### Selecting among crystals of three elements by effective electron mass

The goal is an effective electron mass of 0.48 mₑ, within 0.02 mₑ, and the candidates are 10 crystals of three elements. Calculations with PBEsol in FLEUR MaX-R8.1 are done for one candidate at a time. For each candidate, the minimum direct gap has been calculated before. These values are collected in the table below.

| candidate | structure | minimum direct gap (eV) |
|---|---|---|
| LaYTe3 | P3m1 | 0.98 |
| CsPbCl3 | cubic perovskite | 1.82 |
| HfGeO4 | Pmmn | 1.19 |
| CaPbF4 | R-3m | 4.86 |
| LiInSe2 | P-4m2 | 1.18 |
| Ca2SbI | P3m1 | 1.88 |
| MgCdTe2 | P3m1 | 1.28 |
| MgZnO2 | P3m1 | 1.72 |
| TiCoAs | half-Heusler | 2.10 |
| AlInS3 | R3c | 1.73 |

Earlier results for crystals of three elements show that those with a larger minimum direct gap mostly have a larger effective electron mass. This guides the choice of candidates.

The first candidate is AlInS3, and its effective electron mass comes out at 0.14 mₑ. This is too low, so the next candidate has a larger minimum direct gap: TiCoAs, whose minimum direct gap is 2.10 eV. It gives 2.73 mₑ. A linear estimate puts the target at a minimum direct gap of about 1.78 eV. Of the remaining crystals, CsPbCl3 comes closest with 1.82 eV, and its calculation gives 0.25 mₑ. From the last two results, a straight line reaches the target at a minimum direct gap of roughly 1.85 eV. The remaining candidate closest to this is Ca2SbI, at 1.88 eV, and it gives 0.67 mₑ. After four runs, the search ends without a match. The results so far, together with the rule that guided the search, place the wanted crystal at a minimum direct gap between 1.82 eV and 1.88 eV. None of the remaining candidates falls in that range. The closest result was that of Ca2SbI, at 0.67 mₑ.